We ask at which thickness of a film with (110) faces the mean nearest-neighbour distance of TiC (zinc blende) reaches 2.005 Å, within 0.001 Å. PET-OMAD-S calculations in UPET answer this. Calculations are available only at 5, 8.3, 11.6 and 14.9 Å.

The search begins at 5 Å, with a result of 1.980 Å. The search began at an end of the available settings. That result falls short of the target. The next candidate is 11.6 Å, on the only side left. It yields 1.999 Å. The change was in the right direction but too small. We go further, to 14.9 Å, and obtain 2.005 Å. The target is reached within the tolerance. In total, three runs were made.